We seek, among 9 films with (111) faces, a crystal whose electron affinity is 0.7 eV to within 0.1 eV. Each candidate is calculated in turn using PBEsol in VASP 6.6.1. The table lists the band gap of every candidate, taken from earlier calculations.

| candidate | crystal structure | film | band gap (eV) |
|---|---|---|---|
| Ge4F(111) | – | 13 Å, H-capped, F at the surface | 0.162 |
| Si3Br(111) | – | 9 Å, H-capped, Br at the surface | 0.753 |
| Rb2Se(111) | antifluorite | 4.6 Å | 1.737 |
| Mg2Ge(111) | antifluorite | 11.0 Å | 0.472 |
| CaF2(111) | fluorite | 15.7 Å | 6.844 |
| Na2O(111) | antifluorite | 9.6 Å | 1.614 |
| Na3LiO2(111) | – | 13 Å, Li at the surface | 2.131 |
| C(111) | diamond | 12.3 Å, H-capped | 2.778 |
| KNa3O2(111) | – | 13 Å, K at the surface | 0.549 |

The choice is guided by a trend seen in earlier results for films with (111) faces: a larger band gap mostly comes with a smaller electron affinity.

Start with KNa3O2(111). The result is 1.1 eV. The value exceeds the target, so the choice moves to a larger band gap. Si3Br(111) (0.753 eV) gives 4.5 eV. The result for Si3Br(111) moved away from the target, against the rule of thumb. The band gap is therefore not the only factor. The search continues. Since the value is too high, we choose C(111), whose band gap is larger at 2.778 eV. The result is 0.7 eV. The result meets the target of 0.7 eV, so this is the crystal that was looked for.